A screen of gallium-doped crystals for a chosen change in volume per atom

Among 15 gallium-doped crystals, the workflow searches for one with a change in volume per atom of 1.96 % within 0.09 %. The change in volume per atom is obtained from PBEsol calculations in the unnamed code, one candidate at a time. Previous calculations have determined the distance to the site's neighbours of each candidate. These values are collected in the table below.

| candidate | crystal structure | defect | mean distance to neighbours (Å) |
|---|---|---|---|
| Co2NiMo2 | I4/mmm | Ga-doped, cell of 25 atoms | 2.5983 |
| Ti2Si3Ge | C2 | Ga-doped, cell of 36 atoms | 2.6821 |
| Si2GeO6 | C2 | Ga-doped, cell of 36 atoms | 1.8195 |
| NaAlO2 | R-3m | Ga-doped, cell of 64 atoms | 1.9990 |
| Si3SnC4 | P3m1 | Ga-doped, −1.5% biaxial strain in the (0001) plane, cell of 32 atoms | 1.9886 |
| WSiGe | I4mm | Ga-doped, cell of 27 atoms | 2.6683 |
| YScSi2O7 | C2 | Ga-doped, cell of 33 atoms | 1.8240 |
| Al3InBAs5 | R3m | Ga-doped, cell of 40 atoms | 2.4118 |
| ZrSiO4 | I4_1/amd | Ga-doped, cell of 36 atoms | 1.7972 |
| PdPtSiGe | P2_1/m | Ga-doped, cell of 32 atoms | 2.6590 |
| ZnAl4Ni | I422 | Ga-doped, cell of 24 atoms | 2.5660 |
| Al2CoO4 | spinel | Ga-doped, cell of 56 atoms | 1.8687 |
| Lu2Zn17 | R-3m | Ga-doped, cell of 38 atoms | 2.6012 |
| Al12CuRu | Amm2 | Ga-doped, cell of 56 atoms | 2.8409 |
| Zn2Ni2SbAs | P4mm | Ga-doped, cell of 24 atoms | 2.6584 |

For gallium-doped crystals, earlier results indicate that the change in volume per atom is mostly smaller where the distance to the site's neighbours is larger. The search uses this to decide which candidate to try.

For the first candidate, Ga-doped Lu2Zn17, the calculation gives 0.36 %. Since the value is too low, a candidate with a smaller distance to the site's neighbours is chosen next. This is Ga-doped Al2CoO4, whose distance to the site's neighbours is 1.8687 Å, and its result is 0.14 %. The calculation for Ga-doped Al2CoO4 did not follow the rule of thumb and moved away from the target. This means the distance to the site's neighbours does not account for everything, and further candidates are tried. To bring the value up, the next candidate should have a smaller distance to the site's neighbours. The choice is Ga-doped ZrSiO4, at 1.7972 Å, which gives 1.93 %. This value matches 1.96 % within the tolerance, so this crystal is the one that was looked for.